Among 9 crystals of three elements, one with a minimum direct gap of 1.258 eV, to within 0.200 eV, is sought. Each candidate is calculated in turn with PBE+D3(BJ)-ATM in the unnamed plane-wave code. The table lists the formation energy of each candidate from earlier calculations.

<table>
<tr><th>candidate</th><th>structure</th><th>formation energy (eV/atom)</th></tr>
<tr><td>NaLiO2</td><td>P3m1</td><td>-1.242</td></tr>
<tr><td>AlPO4</td><td>I-4</td><td>-2.621</td></tr>
<tr><td>ZrHfO4</td><td>P4/mmm</td><td>-3.437</td></tr>
<tr><td>ScInN2</td><td>P4/mmm</td><td>-0.843</td></tr>
<tr><td>NaLiSe2</td><td>P3m1</td><td>-0.857</td></tr>
<tr><td>GaPO4</td><td>I-4</td><td>-2.111</td></tr>
<tr><td>ZrTiO4</td><td>P4/mmm</td><td>-3.076</td></tr>
<tr><td>BPO4</td><td>I-4</td><td>-2.305</td></tr>
<tr><td>NaLiS2</td><td>P3m1</td><td>-0.983</td></tr>
</table>

Earlier data on crystals of three elements show that the minimum direct gap is mostly smaller where the formation energy is higher. This holds for crystals of three elements and directs the search. The first candidate is GaPO4, with a minimum direct gap of 5.016 eV. The result exceeds the target. NaLiSe2, whose formation energy is higher at -0.857 eV/atom, follows and gives 0.337 eV. A straight line through the last two points suggests a formation energy of about -1.104 eV/atom, so NaLiS2, with -0.983 eV/atom, is next. It gives 1.157 eV. This is the crystal sought. The search took three runs.